The question addressed was at what biaxial strain in the (001) plane the volume per atom of NaLi2TiCuSe4 (P-42m) would be 24.41 Å³, with a tolerance of 0.07 Å³. It was answered by a series of PBE calculations in VASP. The calculations were restricted to -3, -2, -1 and 0 %, and no other settings were available.

The first run, at 0 %, gave 25.26 Å³. The current value was too high, and because stretching a crystal usually gives it more volume, the search turned to the side this implied. At -1 % the result was 24.91 Å³.

Drawing a straight line through the two most recent results gave an estimate of about -2.4 %. At -2 %, the nearest setting available, the value was 24.57 Å³. The direction of the last step was correct, but the target had not yet been reached. A run at -3 % gave 24.24 Å³. No available setting met the tolerance. The target, 24.41 Å³, fell between the results at -3 % and -2 %, and of these -2 % came nearest, giving 24.57 Å³. Linear interpolation between them suggested a setting of about -2.5 %.